At which thickness of a film with (110) faces does the electron affinity of CdSe (zinc blende) reach 4.397 eV, within 0.020 eV? Calculations with PBE in Quantum ESPRESSO answer this. Values are available at 6.6, 8.8, 11 and 13.2 Å. Other settings have no entries.

The first run, at 11 Å, gives 4.488 eV. This is above the target, and the direction is not yet known. The next run is at 13.2 Å and gives 4.598 eV. The last step went the wrong way. The next run is at 8.8 Å, on the other side. It gives 4.393 eV. This is close enough to 4.397 eV. The search is complete.